# Finding the biaxial strain in the (0001) plane that gives Cd4Te3Se (P3m1) its wanted mean nearest-neighbour distance

At which biaxial strain in the (0001) plane does the mean nearest-neighbour distance of Cd4Te3Se (P3m1) reach 2.8318 Å, within 0.0020 Å? Calculations with PBE in CP2K answer this. The available runs use -2, -1, 0, +1 and +2 %, and nothing lies in between.

At +1 %, the first calculation yields 2.8196 Å.

The current result is too low. Since stretching a crystal usually moves its atoms apart, the next run moves to +2 %, which gives 2.8307 Å. With this value inside the tolerance, no further run is needed.